**Finding the thickness of a film with (11-20) faces that gives AlCu (WC type) a wanted mean nearest-neighbour distance**

The task in this entry is to find the thickness of a film with (11-20) faces at which the mean nearest-neighbour distance of AlCu (WC type) comes to 2.5004 Å, with a tolerance of 0.0030 Å. I use PET-OMat-S in UPET. I can only run calculations at the following settings: 4.1, 6.9, 9.7 and 12.4 Å.

The run at 9.7 Å comes first and gives 2.5190 Å. This lies too high, but from one point I cannot tell which way the setting should move. A second run at 6.9 Å gives 2.4993 Å. This result lies close enough to 2.5004 Å, and the search ends after two runs.